The target is a volume per atom of 12.069 Å³ for SrLi2Ta2O7 (I4/mmm), with a tolerance of 0.020 Å³. The biaxial strain in the (001) plane is varied, and each setting is calculated with PBE in the unnamed code. Only the values -1.2, 0, +1.2 and +2.4 % can be sampled in the calculations.

The first run, at 0 %, gives 12.176 Å³.

The value so far is too high. We know that stretching a crystal usually gives it more volume. The next run therefore used -1.2 %. It gave 12.060 Å³.

The value is within the tolerance. No further runs are needed. The search took two runs.

The runs, interpolated, place an exact 12.069 Å³ at about -1.11 %.